## Which of the films that contain indium has the wanted electron affinity

One candidate at a time, r2SCAN runs in GPAW 26.7.0 look for a crystal among 16 films that contain indium with an electron affinity of 3.617 eV, within 0.040 eV. The band gap of every candidate is known from earlier calculations and listed below.

| candidate | crystal structure | film | band gap (eV) |
|---|---|---|---|
| Al2GaInSb4(010) | Cm | 11.0 Å | 0.851 |
| AlIn2SbP2(010) | Imm2 | 8.6 Å | 0.855 |
| GaIn2Sb3(010) | Imm2 | 13.5 Å | 0.542 |
| AlInP2(100) | Pmn2_1 | 6.0 Å | 1.471 |
| Al2InSb2As(010) | Cm | 4.4 Å | 1.744 |
| Na3In2CoO6(010) | C2/m | 14.1 Å | 1.120 |
| InTlTe2(101) | I4/mcm | 10.9 Å | 1.106 |
| GaIn2SbAs2(010) | Imm2 | 6.4 Å | 0.485 |
| AlIn2As2P(010) | Imm2 | 6.2 Å | 0.839 |
| Ga2InAs3(010) | Imm2 | 6.2 Å | 0.401 |
| Al2InSb3(11-20) | P3m1 | 8.9 Å | 1.078 |
| In3SbAsP(010) | Imm2 | 4.4 Å | 1.258 |
| AlIn2Sb3(100) | I-4m2 | 9.2 Å | 1.033 |
| Ga2InSbAs2(11-20) | P3m1 | 6.4 Å | 0.573 |
| In2SbAs(11-20) | R3m | 4.5 Å | 1.560 |
| In3SbAs2(100) | I-4m2 | 6.6 Å | 0.495 |

The choice is guided by earlier results for films that contain indium: a larger band gap has mostly come with a smaller electron affinity.

First up is AlIn2As2P(010), at 4.425 eV. The result is too high. Next comes In2SbAs(11-20), whose band gap is larger (1.560 eV). It gives 3.614 eV. This is the crystal that was wanted, and the search ends.